# Screening crystals of space group P-4m2 by maximum atomic spin moment

One at a time, 14 crystals of space group P-4m2 are calculated with PBE in GPAW until one reaches a maximum atomic spin moment of 0.675 μB, within 0.100 μB. Earlier calculations provide these volumes per atom for the candidates:

```
candidate   volume per atom (Å³)
Li2VSe2                    21.55
Cr2HF                      10.66
Li2VTe2                    26.72
MnHgTe2                    33.95
Li2FeTe2                   25.80
Mn3SnN                     12.22
Li2VS2                     18.72
Li2CrTe2                   26.44
MnFeNi4Pd2                 12.55
MgMnSe2                    25.75
Fe2CuAuBi2                 18.84
TiTaO4                     10.51
TiNbO4                     10.52
MnFeCo2Ni4                 11.27
```

In earlier results for crystals of space group P-4m2, those with a larger volume per atom mostly have a larger maximum atomic spin moment. The choice of candidate follows this trend.

For MnFeCo2Ni4, the first candidate, the maximum atomic spin moment comes out as 3.061 μB. Since the result lies above the target, TiTaO4 comes next, with a smaller volume per atom of 10.51 Å³. Its value is 0.630 μB. This crystal is the one sought, and the search ends.